Finding a target Debye temperature among crystals of space group Pm

The question was which of 13 crystals of space group Pm comes to a Debye temperature of 361.5 K, within 9.0 K. I calculated the Debye temperature one candidate at a time with PET-OMat-S in UPET 0.3.1.

From earlier calculations, the mean nearest-neighbour distance of each candidate is already known, as the table below shows.

| candidate | mean nearest-neighbour distance (Å) |
|---|---|
| Ta5Nb2WC6 | 2.1897 |
| In3Ni3Sn2 | 2.6416 |
| Al5Ga2InAs6P2 | 2.4491 |
| NiCu4AgBi2 | 2.5680 |
| ZrTa3Si4 | 2.5385 |
| MnCoNi2B4 | 1.9584 |
| HfMoN | 2.1325 |
| Al2Ga4Sb3P3 | 2.4591 |
| TiPdPt2Si4 | 2.4816 |
| AlIn7Sb2As6 | 2.6539 |
| Pd2PtIrSi4 | 2.4283 |
| Pt3IrSi2Ge2 | 2.4622 |
| AlGa5Sb3As2P | 2.5122 |

The choice was guided by earlier results for crystals of space group Pm, where those with a larger mean nearest-neighbour distance mostly have a lower Debye temperature.

1. My first choice was AlGa5Sb3As2P, and its Debye temperature turned out to be 291.8 K.
2. That is too low, so next I took a crystal with a smaller mean nearest-neighbour distance: Pd2PtIrSi4, whose mean nearest-neighbour distance is 2.4283 Å. It gave 365.6 K.

This is therefore the crystal the search was meant to find, reached after two runs.